Which of these 11 crystals that contain aluminium has a maximum zone-centre phonon frequency without LO shift of 312.2 cm⁻¹, give or take 20.0 cm⁻¹? One candidate at a time, PET-MAD-S 1.6 calculations in UPET 0.3.1 answer that. Here is the mean nearest-neighbour distance for each candidate, taken from earlier calculations:

| candidate | mean nearest-neighbour distance (Å) |
|---|---|
| AlGa2Sb2As (C222_1) | 2.54 |
| Al6Se7 (P2_1/m) | 2.52 |
| AlWN2 (R-3m) | 2.04 |
| Al2In (CdI2 type) | 2.87 |
| Al8As5P3 (Cm) | 2.41 |
| Sc3AlGa2N6 (P3m1) | 1.98 |
| Mg3Al4 (C2/m) | 2.89 |
| Al2InSbAs4 (Pm) | 2.51 |
| Al3Ga2As4P (I-4m2) | 2.44 |
| YAl2InN4 (I-4m2) | 2.04 |
| TiAl4Mo (Amm2) | 2.67 |

Earlier results for crystals that contain aluminium show that those with a larger mean nearest-neighbour distance mostly have a lower maximum zone-centre phonon frequency without LO shift, which helps guide the choice.

The first candidate is AlWN2, and its maximum zone-centre phonon frequency without LO shift comes out as 796.7 cm⁻¹.

Since the result is above the target, I picked Mg3Al4, with a larger mean nearest-neighbour distance of 2.89 Å, and got 309.7 cm⁻¹.

With that, the search is over, since this crystal meets the target within tolerance.